I wanted to find the biaxial strain in the (001) plane at which the maximum zone-centre phonon frequency without LO shift of NbN (I4_1md) reaches 578.96 cm⁻¹, within 0.70 cm⁻¹, using PBE calculations in VASP 6.6.1. The available settings are limited to -2.25, -1.5, -0.75 and 0 %, and I have no runs at any other value.

The first run, at 0 %, gave 570.37 cm⁻¹. Because the first result was too low at the extreme setting, only one side of the range is left to search. I took -1.5 % next and obtained 579.40 cm⁻¹.

The result lies within the tolerance of the target, so no further runs are needed. Interpolating between the runs, exactly 578.96 cm⁻¹ would be reached at about -1.427 %.